Which of 10 crystals of three elements has a density of 9.73 g/cm³, to within 0.20 g/cm³? The density is calculated for one candidate after another with PBE in SIESTA.

The mean atomic mass is already known for each candidate and is listed below.

```
candidate	mean atomic mass (u)
PdPtSi2 (Pmc2_1)	89
CaTiO3 (P4mm)	27
PdGeO2 (Imma)	53
KOs2S6 (Fd-3m)	68
LiGa2Ir (Heusler)	85
CaMgCl4 (P4/mmm)	34
Al2SbAs (R3m)	63
GaFe3C (Pm-3m)	50
Mg6AuPt (P-6m2)	67
Hf2CO (R-3m)	96
```

Among crystals of three elements, a higher mean atomic mass has mostly gone with a higher density in earlier results, and the choice here follows this.

1. The first candidate is CaMgCl4, with a density of 2.40 g/cm³.
2. Since the result is too low, LiGa2Ir is chosen next for its higher mean atomic mass of 85 u, and it gives 9.81 g/cm³.

That matches 9.73 g/cm³ closely enough, so the search stops after two runs.